A search over the strain along [001] under uniaxial stress for a target volume per atom in MgCd3S4 (Amm2)

For MgCd3S4 (Amm2), the task is to find the strain along [001] under uniaxial stress at which the volume per atom comes to 24.933 Å³, give or take 0.010 Å³. The runs were done with PBE in GPAW. Since the calculations can only be done at -4.5, -3, -1.5 and 0 %, the question really comes down to which of these settings gets closest.

Starting at 0 %, the value is 25.147 Å³. The current result is too high, and stretching a crystal usually gives it more volume. Putting those two together, the next setting to try was -1.5 %. It gave 25.077 Å³.

If the value changed linearly, the target would be reached near -4.6 %. So the next run is at -4.5 %, the nearest setting available, giving 24.926 Å³. So -4.5 % does it, with 24.926 Å³ against a target of 24.933 Å³. In total the search needed three runs.